**Finding a target band gap among crystals that contain aluminium**

I am searching 17 crystals that contain aluminium for a band gap of 1.816 eV, within 0.100 eV, calculating one candidate at a time with BLYP in VASP. The crystal structures had been relaxed with PBE before these calculations.

For each candidate I already have the mean atomic mass:

| candidate | mean atomic mass (u) |
|---|---|
| ZrAlN2 (P-3m1) | 36.55 |
| LaY3Al4O12 (Im-3m) | 35.28 |
| Al6AsPN4 (Cm) | 26.98 |
| AlGaSbN (Pmm2) | 58.12 |
| GaAlN2 (P3m1) | 31.18 |
| Sc3AlO6 (R3) | 25.78 |
| AlGaAsN (Pmm2) | 46.41 |
| Al3In2CuO8 (Cm) | 35.87 |
| YAl10InN12 (P-1) | 26.73 |
| AlGaAsN (R3m) | 46.41 |
| AlAs (zinc blende) | 50.95 |
| AlGaIn3Sb3N2 (Cm) | 83.45 |
| Al5InN6 (C2/m) | 27.81 |
| Al4NiCu2Pt (Pmm2) | 61.10 |
| La3YAl4O12 (Im-3m) | 40.28 |
| YAl5N6 (C2/m) | 25.65 |
| Al3Ga2CuO8 (P1) | 29.42 |

Previous results for crystals that contain aluminium link a higher mean atomic mass with a smaller band gap in most cases, and I choose the next candidate with that in mind.

Starting with YAl5N6, I get a band gap of 2.017 eV. That is too high, so next is a crystal with a higher mean atomic mass: Al5InN6, at 27.81 u. It gives 3.306 eV. I expected Al5InN6 to come closer, but it moved away. The mean atomic mass does not tell the whole story. To bring the value down I chose La3YAl4O12, whose mean atomic mass of 40.28 u is higher. Its result is 3.488 eV. La3YAl4O12 went the wrong way, contrary to the rule of thumb. Clearly the mean atomic mass is not the only factor. To bring the value down I chose AlGaSbN, whose mean atomic mass of 58.12 u is higher. Its result is 0.000 eV. A straight line through the last two results puts the target at a mean atomic mass of about 48.83 u. Among those left, AlAs comes nearest (50.95 u), and it gives 1.747 eV. This is within tolerance, so the search ends here after five runs.